Using PBEsol in VASP 6.6.1, we calculate the elastic constant C33 of 10 crystals that contain strontium one at a time until one reaches 360.78 GPa, within 10.00 GPa.

Earlier calculations give the formation energy of each candidate, as listed in the following table.

| candidate | structure | formation energy (eV/atom) |
|---|---|---|
| SrCd2Bi2 | P-3m1 | -0.377 |
| SrTi2SnO6 | P4/mmm | -2.799 |
| Sr2ZrHfO6 | P4/m | -3.447 |
| SrCd2Sb2 | P-3m1 | -0.500 |
| Sr2HfNbO6 | P4/mmm | -3.202 |
| SrCaTi2O6 | P4/mmm | -3.250 |
| SrGa2Cd2 | I4/mmm | -0.374 |
| BaSrMn2F12 | R-3m | -3.020 |
| SrZnCuGe2 | I-4m2 | -0.413 |
| Sr2IN | R-3m | -1.259 |

Earlier results for crystals that contain strontium show that those with a higher formation energy mostly have a lower elastic constant C33. This trend guides the choice among the candidates.

We begin with SrCd2Bi2, for which the calculation gives 55.56 GPa. That falls short of the target, which points to a lower formation energy. The next candidate is Sr2ZrHfO6 (-3.447 eV/atom), and it yields 375.21 GPa. Fitting a straight line to the last two results places the target at a formation energy of about -3.308 eV/atom. Among those left, SrCaTi2O6 with -3.250 eV/atom comes closest, and the calculation returns 357.02 GPa. At 357.02 GPa, SrCaTi2O6 satisfies the target, so the search stops here.